### Finding the share of Pt replaced by Pd at which Pt4Si3Ge (Pm) reaches a target density

The aim is the share of Pt replaced by Pd that brings the density of Pt4Si3Ge (Pm) to 11.7 g/cm³, within 0.2 g/cm³. Calculations with PBEsol in Quantum ESPRESSO answer this. Runs exist for 0, 25, 50, 75 and 100 % and for no other setting.

The calculation at 75 % comes first and gives 9.3 g/cm³. Too low, but with one run the direction is unknown. A second run at 50 % gives 10.5 g/cm³. A linear estimate from the last two runs puts the target at about 25 %. The nearest setting available is 25 %, which gives 11.7 g/cm³. The target of 11.7 g/cm³ is thus met within tolerance, after three runs.